The bulk modulus of crystals of space group Pm that contain selenium and the search for a target value

Which of 13 crystals of space group Pm that contain selenium has a bulk modulus of 27 GPa, within 1 GPa? To answer this, the bulk modulus was calculated one candidate at a time using PET-OMat-S+D3(BJ) in UPET.

For each of the candidates, the volume per atom had already been calculated previously, and the values are listed below.

\begin{tabular}{lr}
\hline
candidate & volume per atom (Å³) \\
\hline
InSb3Te3Se3 & 28.512 \\
Bi4Sb3AsTe6Se6 & 29.463 \\
W3MoTe4Se4 & 22.439 \\
GeSnSe2S2 & 22.615 \\
Zn3HgSeS3 & 21.706 \\
Mo2TeSe2S & 20.266 \\
Bi4SbAs3Te6Se6 & 28.319 \\
HfSn3Se4S4 & 24.055 \\
AlInTeSe & 29.549 \\
SiSnSe2S2 & 22.253 \\
W3MoTe2Se4S2 & 20.489 \\
GaSb3Te4Se2 & 28.091 \\
WMoTe2Se2 & 22.502 \\
\hline
\end{tabular}

Previous results for crystals of space group Pm that contain selenium reveal a tendency for a larger volume per atom to accompany a lower bulk modulus, and the candidates were chosen with this in mind.

I started with Mo2TeSe2S, and its bulk modulus comes out as 57 GPa.

The result is too high, which points to a larger volume per atom. The next candidate is therefore Bi4Sb3AsTe6Se6, with a volume per atom of 29.463 Å³, and it gives 35 GPa.

The value is above the target, so the search moves to a candidate with a larger volume per atom. This is AlInTeSe, whose volume per atom is 29.549 Å³, and it gives 27 GPa.

This is close enough to the target of 27 GPa, so this crystal is the one that was sought, found after three runs.